The aim is to locate the biaxial strain in the (100) plane for which the density of Sr2Pd4SbAs2P (P4mm) comes to 7.203 g/cm³ within 0.010 g/cm³, using PBEsol in CP2K 2026.2. The choice is restricted to 0, +0.8, +1.6 and +2.4 %, since those are the only settings at which runs can be made.

Starting at 0 %, the calculation yields 7.418 g/cm³. The value so far is too high, and since stretching a crystal usually lowers its density, the next setting to try is +1.6 %, which gives 7.278 g/cm³. Drawing a straight line through the two most recent points puts the target near +2.46 %, so the next run is at +2.4 %, the closest setting available, and it yields 7.209 g/cm³. The result is within the tolerance, which ends the search after three runs.